Using the unnamed code with PBEsol, we look for the uniaxial strain along x at which the volume per atom of SnO2 (rutile) comes to 12.40 Å³, to within 0.02 Å³. Runs are possible only at 0, +0.6, +1.2, +1.8, +2.4 and +3 %.

The search begins at 0 %, with a result of 12.18 Å³.

Next is +0.6 %, chosen because stretching a crystal usually gives it more volume and the value so far is too low. It gives 12.25 Å³.

Following a straight line through the last two runs leads to about +1.89 %. At +1.8 %, nearest to that, the result is 12.40 Å³.

The target of 12.40 Å³ is met within the tolerance, and the search is complete after three runs.